At which biaxial strain in the (11-20) plane does the volume per atom of MnFe3 (R-3m) reach 11.190 Å³, within 0.010 Å³? PET-OMat-S calculations in UPET answer this. The set of possible settings consists of -1, -0.5, 0, +0.5 and +1 % and nothing in between.

We begin with +0.5 %. The result is 11.262 Å³.

The current result is too high. We use the fact that stretching a crystal usually gives it more volume and choose 0 % as the next setting. This run gives 11.187 Å³.

We accept this result, since it falls within the tolerance around the target 11.190 Å³. The search ends after two runs.